Setting the volume per atom of NiPdSiGe (P4mm) through adjustment of the biaxial strain in the (100) plane

Using CP2K 2026.2 with PBE, a series of runs is made to locate the biaxial strain in the (100) plane at which the volume per atom of NiPdSiGe (P4mm) matches 13.98 Å³ to within 0.01 Å³. The set of permitted settings is limited to -1.6, -0.8, 0 and +1.6 %, and any run must use one of these.

Starting at 0 % yields 14.08 Å³.

It is known that stretching a crystal usually gives it more volume. With the present value too high, the search therefore moves to -0.8 %, which returns 14.05 Å³.

The step helped but fell short, and so -1.6 %, beyond it, is tried next. It gives 13.99 Å³.

That lies within tolerance of the target of 13.98 Å³, and the search stops after three runs.